Among 13 crystals that contain silver, the one with a maximum zone-centre phonon frequency without LO shift of 136 cm⁻¹, within 20 cm⁻¹, is sought. The maximum zone-centre phonon frequency without LO shift is calculated for one candidate at a time with PBEsol in VASP 6.6.1.

The mean nearest-neighbour distance of each candidate, known from earlier calculations, is listed in the following table.

\begin{tabular}{lrr}
\hline
candidate & structure & mean nearest-neighbour distance (Å) \\
\hline
Ag3Bi & Pmm2 & 2.916 \\
K5AgTe3 & P-62m & 3.120 \\
LiAg2Ge & Heusler & 2.728 \\
CaAgTeF & P4/nmm & 2.623 \\
Cs2TiAg2Se4 & P4\_2/mcm & 2.735 \\
AgW3 & Immm & 2.674 \\
AgPtW2 & Pmm2 & 2.727 \\
AlAgTe2 & I-42d & 2.662 \\
CdAg2SiTe4 & I-42m & 2.628 \\
Cu2AgRu & P4/mmm & 2.603 \\
LiMgAgSn & F-43m & 2.876 \\
AgReO4 & I4\_1/a & 1.874 \\
BeAg2PbS4 & I-42m & 2.259 \\
\hline
\end{tabular}

Earlier results for crystals that contain silver show that those with a larger mean nearest-neighbour distance mostly have a lower maximum zone-centre phonon frequency without LO shift. This was used to guide the choice of candidates. For AgPtW2, the first candidate, the maximum zone-centre phonon frequency without LO shift is calculated to be 210 cm⁻¹. As the value exceeds the target, a candidate with a larger mean nearest-neighbour distance is chosen, namely LiMgAgSn (2.876 Å), which yields 305 cm⁻¹. Against the expected tendency, LiMgAgSn gives a value further from the target, so the mean nearest-neighbour distance cannot be the sole criterion. Further calculations are performed. Since the value is too high, the search moves to a larger mean nearest-neighbour distance. For K5AgTe3, with 3.120 Å, 146 cm⁻¹ is obtained. This crystal is thus the one sought, and no further candidates were calculated. In total, three runs were made.